The task is to find which of 10 crystals of space group P4/nmm has a band gap of 2.958 eV, within 0.100 eV. The band gap is calculated for one candidate at a time with r2SCAN+D3(BJ) in GPAW. The formation energy of each candidate is known from earlier calculations and is listed below.

| candidate | formation energy (eV/atom) |
|---|---|
| PCl5 | −0.720 |
| ZnSe | −0.636 |
| BaSnF4 | −3.347 |
| CuSe | −0.100 |
| SnO | −1.394 |
| PBr5 | −0.428 |
| SrCaBr4 | −2.327 |
| SrPbBr4 | −1.767 |
| KCuTe | −0.626 |
| KLiTe | −1.279 |

Within crystals of space group P4/nmm, earlier results associate a higher formation energy mostly with a smaller band gap, which guides the choice.

1. For the first candidate, KCuTe, the band gap comes out as 1.032 eV.
2. With the value too low, the next choice is SrCaBr4, whose formation energy of −2.327 eV/atom is lower. The calculation gives 3.716 eV.
3. From the last two results, a linear estimate locates the target at a formation energy of about −1.847 eV/atom. SrPbBr4, at −1.767 eV/atom, is the closest candidate left and gives 2.998 eV.

With this result the target of 2.958 eV is met within the tolerance, and the search among the crystals ends here.